At which pressure does the lattice parameter c of La3Sc2N5 (C2/m) reach 8.4888 Å, within 0.0050 Å? We answer this with PBEsol calculations in VASP 6.6.1. Calculations are available only at 0, 1.5, 3 and 6 GPa.

The search begins at 0 GPa, with a result of 8.5940 Å. The value obtained so far is too high. It is known that pressure usually shortens the lattice parameters, so the search moves to 3 GPa and obtains 8.5391 Å.

The last two results, joined by a straight line, meet the target at roughly 5.7 GPa. At 6 GPa, the nearest setting, the calculation yields 8.4880 Å. No further adjustment is required, as this result meets the tolerance.